Here we search for the biaxial strain in the (0001) plane that gives Al2BP3 (P3m1) a band gap of 0.454 eV, to within 0.020 eV. The calculations are done with PBEsol, using Quantum ESPRESSO. To answer this, we work with a short list of settings: -2.4, -1.6, -0.8 and 0 %. No other settings can be used for the runs.

Our first calculation is at 0 %, and the result is 0.837 eV.

With -1.6 %, the next run gives 0.590 eV. We chose this setting because the first run, made at one end of the range, gave a value that was too high, which leaves only the settings on one side.

If we draw a straight line through the last two results, it meets the target at roughly -2.48 %. We take the closest available setting, -2.4 %, and get 0.443 eV.

This is close enough to the target of 0.454 eV, so the search ends after three runs.